The question is at which pressure the density of AlCo (CsCl type) comes to 6.41 g/cm³ to within 0.01 g/cm³. It is answered by calculations with CHGNet 0.3.0 in the chgnet package. The available settings are limited to 0, 3, 6 and 9 GPa, and each run uses one of these.

Starting at 0 GPa, the calculation yields 6.14 g/cm³. At this stage the result is too low, and pressure raises the density. Setting 3 GPa is therefore run next. It gives 6.24 g/cm³. Estimate (straight line through the last two runs): about 8.1 GPa. Next run at 9 GPa, nearest available. Result: 6.42 g/cm³. The result agrees with the target of 6.41 g/cm³ to within the tolerance, so the search is complete after three runs.